Searching among crystals that contain sulfur for a chosen minimum direct gap

The question is which of 12 crystals that contain sulfur has a minimum direct gap within 0.050 eV of 0.530 eV. Calculations with PBEsol+D3(BJ) in GPAW are made for one candidate after another. Before these calculations, all structures were relaxed with r2SCAN+D3(BJ). The table below gives the known mean atomic mass for every candidate.

```
candidate    structure  mean atomic mass (u)
BaS2              Cmce                    67
Al8Te2Se3S3         Cm                    50
H2C3S2          P2_1/c                    15
BaS2            I4/mmm                    67
Sn2Se3S         P2_1/m                    84
Bi3SbTe5S           Cm                   142
Al2SeS            P3m1                    41
Ga4TeSeS2           Cm                    69
AsS               C2/c                    53
SnS2         CdI2 type                    61
BiSbS3              Cm                    85
AsSI              Pnma                    78
```

Among crystals that contain sulfur, a higher mean atomic mass mostly goes with a smaller minimum direct gap, as earlier results show. The search uses this to choose the next candidate.

The first candidate is Ga4TeSeS2. Its minimum direct gap comes out as 0.929 eV.

Since the result is too high, BiSbS3 is chosen next for its higher mean atomic mass of 85 u. It yields 0.547 eV.

This value is within the tolerance. The search thus ends after two runs with this crystal.